**PbTiO3 (P4mm): solving for the pressure at a wanted minimum direct gap**

Question: at what pressure does the minimum direct gap of PbTiO3 (P4mm) reach 1.849 eV, within 0.030 eV? I answered this with PBE calculations in PySCF. Geometries come from an earlier relaxation with PBEsol. There are no runs outside 0, 4, 8 and 12 GPa, so intermediate settings cannot be checked.

A first run at 0 GPa yields 2.248 eV.

Result of the first run is too high, and it was taken at the outermost setting. The search therefore continues on the only side left, with 4 GPa, giving 1.870 eV.

This meets the target within the tolerance. Total: two runs.